# Which of the crystals that contain antimony reaches a target band gap

The question is which of 10 crystals that contain antimony has a band gap of 5.1 eV, to within 0.2 eV. We answer it with HSE06@PBE calculations in GPAW, one candidate at a time. We use crystal structures that were previously relaxed with PBEsol.

For every candidate, the mean atomic mass is already known and appears in the following table.

| candidate | mean atomic mass (u) |
|---|---|
| Al3Ga3Sb2As2P2 (Pc) | 62.12 |
| Al5Sb3As2 (Imm2) | 65.00 |
| BaSb2O6 (P-31m) | 52.98 |
| YPtSb (half-Heusler) | 135.25 |
| LaMg2SbO6 (R-3) | 40.53 |
| Al4GaSb5 (Cm) | 78.65 |
| Zn3AgSbO6 (R-3c) | 47.43 |
| Mg3SbAs (P2/c) | 53.92 |
| BaCa2Sb2 (Cmc2_1) | 92.20 |
| Al2GaIn3Sb6 (Cm) | 99.89 |

In earlier results for crystals that contain antimony, the band gap is mostly smaller where the mean atomic mass is higher. This guides which candidate we examine next.

For YPtSb, the first candidate, we obtain a band gap of 0.7 eV. The value falls short of the target, and we choose Mg3SbAs, whose mean atomic mass is lower at 53.92 u. It gives 1.0 eV. This is too low, so we turn to a crystal with a lower mean atomic mass: LaMg2SbO6, with 40.53 u, gives 5.2 eV. This crystal is the one sought, and the search ends.